Which strain along [0001] under uniaxial stress yields a minimum direct gap of 2.380 eV (within 0.030 eV) for BaTiO3 (R3m)? We answer with LDA calculations in GPAW. Only -3, -1.5, 0, +1.5 and +3 % are available as settings for the runs.

We start at +3 % and obtain 2.628 eV. We start at the end of the available settings, and the value comes out too high. The remaining settings all lie on one side, so we take 0 % next and find 2.372 eV. That is close enough to the target 2.380 eV, and the search ends. It takes two runs in total. Interpolation between the runs puts exactly 2.380 eV at about +0.09 %.